Among 11 crystals that contain fluorine, one with a minimum direct gap of 8.76 eV is sought. The tolerance is 0.30 eV. Calculations run one by one with GPAW 26.7.0 and GLLB-SC. The structures used here come from an earlier relaxation with PBEsol. The table gives the known mean atomic mass for every candidate.

<table>
<tr><th>candidate</th><th>mean atomic mass (u)</th></tr>
<tr><td>CsF (rock salt)</td><td>75.95</td></tr>
<tr><td>CaF2 (Pnma)</td><td>26.02</td></tr>
<tr><td>ZnF2 (rutile)</td><td>34.46</td></tr>
<tr><td>KSbF6 (Fm-3m)</td><td>34.36</td></tr>
<tr><td>MgF2 (rutile)</td><td>20.77</td></tr>
<tr><td>SrClF (P6_3/mmc)</td><td>47.36</td></tr>
<tr><td>SrBrF (P6_3/mmc)</td><td>62.17</td></tr>
<tr><td>GeF2 (P4_12_12)</td><td>36.88</td></tr>
<tr><td>KAsF6 (R-3)</td><td>28.50</td></tr>
<tr><td>CaLiAlF6 (P-31c)</td><td>20.89</td></tr>
<tr><td>SrIF (P6_3/mmc)</td><td>77.84</td></tr>
</table>

For crystals that contain fluorine, the mean atomic mass and the minimum direct gap tend to move in opposite directions. A higher mean atomic mass usually means a smaller minimum direct gap. The search uses this pattern.

For KSbF6, the first candidate, the minimum direct gap is 9.82 eV. The value is too high. The search moves to a higher mean atomic mass. For SrClF, with 47.36 u, the result is 10.01 eV. The step to SrClF went the wrong way. The rule of thumb does not always hold. The mean atomic mass is one factor among others. Since the result is above the target, the next candidate was SrBrF, with a higher mean atomic mass of 62.17 u. This gave 8.70 eV. With this result the search is complete after three runs. This crystal is the answer.